### Identification of a crystal with a prescribed net spin moment per atom among films that contain niobium

To identify which of 10 films that contain niobium reaches a net spin moment per atom of 0.225 μB within 0.020 μB, the net spin moment per atom is calculated candidate by candidate with PBE as implemented in the unnamed plane-wave code. As a starting point, the mean nearest-neighbour distance of each candidate, as determined in earlier calculations, is shown below.

```
candidate,crystal structure,film,mean nearest-neighbour distance (Å)
NbCrP(001),Pnma,3.7 Å,2.4031
NbMnGe2Pb2(100),–,"8 Å, Pb at the surface",2.7458
NbMnGe4(100),–,"8 Å, Ge at the surface",2.6358
NbFe6Ge6(10-11),P6/mmm,3.8 Å,2.4071
Nb3Co8(100),C2/m,4.0 Å,2.4072
TiNbO4(100),I-4m2,5.9 Å,1.9085
NbMnGe2Sn2(100),–,"8 Å, Sn at the surface",2.6779
NbMnSi2Ge2(100),–,"8 Å, Si at the surface",2.5532
TiTa3NbC5(100),–,"9 Å, Ti at the surface",2.1023
Nb2Ni5Mo3Si5(110),–,"10 Å, Nb at the surface",2.3752
```

In earlier results for films that contain niobium, crystals with a larger mean nearest-neighbour distance were mostly found to have a larger net spin moment per atom, and this was taken into account in choosing the next candidate. A value of 0.136 μB is found for the first candidate, Nb2Ni5Mo3Si5(110). The result lies below the target. Accordingly, Nb3Co8(100), whose mean nearest-neighbour distance of 2.4072 Å is larger, is calculated next and gives 0.554 μB. This result is too high, so a crystal with a smaller mean nearest-neighbour distance is taken next: NbCrP(001), with a mean nearest-neighbour distance of 2.4031 Å. It gives 0.220 μB. The target of 0.225 μB is reached within the tolerance, and the search was completed after three runs with this crystal.